**Adjusting biaxial strain in its plane to reach a target film height in PtSnSe2S2 (single layer)**

The aim of this series is to determine at which biaxial strain in its plane the film height of PtSnSe2S2 (single layer) reaches 3.01 Å, within 0.01 Å. Calculations with PBE in CP2K are used to answer this. The runs are restricted to 0, +1.5, +3 and +4.5 %, and no other settings are available.

The initial run was made at +3 % and produced 3.05 Å. The value exceeds the target, but from one run it cannot be told which way to go. A second calculation at 0 % was carried out for this reason and yielded 3.14 Å. A straight line through the last two runs reaches the target at about +4.3 %. The nearest available setting is +4.5 %, which gave 3.00 Å. The search is therefore complete: +4.5 % gives 3.00 Å, which meets the target.